Calculations with PET-OMAD-S in UPET were used to find the pressure at which Si2Sn3C3 (Amm2) has a lattice parameter a of 3.416 Å, within 0.008 Å. Only the settings 0, 3, 6 and 9 GPa can be computed.

The first run, at 6 GPa, gave 3.311 Å. So far the result is too low. It is known that pressure usually shortens the lattice parameters. The search therefore moves to 3 GPa. There the value is 3.359 Å. The last two runs define a straight line that meets the target at roughly -0.6 GPa. The nearest setting we could use was 0 GPa, and it gave 3.418 Å. This lies within the tolerance of the target value. No further runs are needed.